**The minimum direct gap across crystals that contain nitrogen and the choice of a candidate**

The task is to identify, among 12 crystals that contain nitrogen, a crystal whose minimum direct gap equals 4.4 eV within 0.2 eV. Calculations are performed with HSE06 in VASP for one candidate at a time. The following table lists the mean atomic mass of each candidate, which is already known.

| candidate | structure | mean atomic mass (u) |
|---|---|---|
| SiN2 | Pa-3 | 18.7 |
| Li6Br3N | P-3m1 | 29.5 |
| Lu3Si5N9O | Pbcm | 44.9 |
| NbAgN2 | R-3m | 57.2 |
| LuYN2 | P-3m1 | 73.0 |
| ScBN2 | P3m1 | 20.9 |
| Sc2GaInN4 | P4mm | 41.3 |
| CdGeN2 | Pna2_1 | 53.3 |
| CuCSN | P6_3mc | 30.4 |
| SrN6 | Fddd | 24.5 |
| Si3N4 | P31c | 20.0 |
| Li4NF | R-3m | 10.1 |

Among crystals that contain nitrogen, a higher mean atomic mass has in earlier results mostly gone together with a smaller minimum direct gap. The search uses this to decide which candidate to try. The first candidate is SiN2, for which the minimum direct gap comes out as 7.5 eV. Because the last result is too high, we move to Lu3Si5N9O, whose mean atomic mass of 44.9 u is higher. The calculation yields 4.5 eV. This lies within the tolerance around the target of 4.4 eV, so this crystal is the one sought, found after two runs.